Aim of this series: the thickness of a film with (110) faces giving HgS (zinc blende) a band gap of 0.540 eV within 0.030 eV, found from runs with PBEsol in GPAW. Settings available for the runs: 6.2, 10.4, 14.6 and 18.7 Å. Nothing in between could be run.

First run at 18.7 Å: 0.221 eV.

The first run had used a setting at one end of the range, and its result was too low. Only settings on one side were left, so 14.6 Å came next. It gave 0.345 eV.

The change went toward the target but did not reach it. A run further on, at 10.4 Å, gave 0.543 eV.

Target reached at 10.4 Å with 0.543 eV, after three runs.